Calculations with PET-MAD-S 1.6 in UPET were used to find the biaxial strain in the (100) plane that brings the density of Si3Ge4Sn3 (Cm) to 4.859 g/cm³ within 0.010 g/cm³. Within this data set, the setting takes the values -1.6, -0.8, 0, +0.8 and +1.6 % only.

A first run was made at +1.6 %. It gives 4.659 g/cm³. Because stretching a crystal usually lowers its density and the present value is too low, setting 0 % was taken next. It gave 4.766 g/cm³. Drawing a straight line through the last two points places the target at about -1.39 %. The run at -1.6 %, the nearest available setting, gives 4.864 g/cm³. -1.6 % yields 4.864 g/cm³ and thus satisfies the target of 4.859 g/cm³. The search comprised three runs.

Table of all runs, in order of execution:

```
strain (%),density (g/cm³)
1.6,4.659
0,4.766
-1.6,4.864
```